**Tuning the mean nearest-neighbour distance of GaP (zinc blende) by biaxial strain in the (001) plane**

We determine the biaxial strain in the (001) plane at which the mean nearest-neighbour distance of GaP (zinc blende) reaches 2.3850 Å, within 0.0020 Å, using PET-MAD-S 1.6 calculations in UPET. Calculations are available only at -1.5, 0, +1.5 and +3 %.

We begin at 0 %, which gives 2.3592 Å. It is known that stretching a crystal usually moves its atoms apart. As the result was too low, the search moved to +1.5 % and obtained 2.3721 Å.

Drawing a straight line through the last two results gives about +3.0 % for the target. At +3 %, the nearest setting available, the result is 2.3856 Å. With this, the search for 2.3850 Å is complete after three runs.

The following table summarizes all runs in the order in which they were carried out.

| strain (%) | mean nearest-neighbour distance (Å) |
|---|---|
| 0 | 2.3592 |
| 1.5 | 2.3721 |
| 3 | 2.3856 |